Among 13 crystals that contain platinum, a crystal is sought whose maximum zone-centre phonon frequency without LO shift lies within 9.00 cm⁻¹ of 234.06 cm⁻¹. The maximum zone-centre phonon frequency without LO shift is obtained candidate by candidate from MACE-MPA-0 calculations in MACE 0.3.16.

The candidates and their mean nearest-neighbour distances, as known from earlier calculations, are summarised below.

| candidate | mean nearest-neighbour distance (Å) |
|---|---|
| FeCo2Pt3 (P4/mmm) | 2.6706 |
| CoPtRu6Si8 (Pm) | 2.4089 |
| Ni3PdPt4Si8 (Pm) | 2.3616 |
| TaPt4MoSi6 (Pm) | 2.4549 |
| CoPtW2P2 (Pmn2_1) | 2.2555 |
| HgPd2Pt (C2/m) | 2.8156 |
| Pt4Si3Ge (R3m) | 2.4865 |
| Fe5Pd3Pt2 (R-3m) | 2.6230 |
| HfPtP2Cl2 (P2/m) | 2.4027 |
| PtRuSiGe (Pmc2_1) | 2.4218 |
| CoNi3PtGe (P3m1) | 2.4021 |
| Co3Pd2PtSi3 (Amm2) | 2.3410 |
| Fe3Pt5 (Pm) | 2.6396 |

Among crystals that contain platinum, earlier results indicate that a larger mean nearest-neighbour distance mostly goes with a lower maximum zone-centre phonon frequency without LO shift. The selection of candidates is guided accordingly. The first candidate is PtRuSiGe, whose maximum zone-centre phonon frequency without LO shift comes out as 365.33 cm⁻¹. Since the value exceeds the target, the next candidate was chosen with a larger mean nearest-neighbour distance. This is FeCo2Pt3, at 2.6706 Å, and the result was 236.38 cm⁻¹. The result matches the target of 234.06 cm⁻¹, so this is the crystal that was looked for.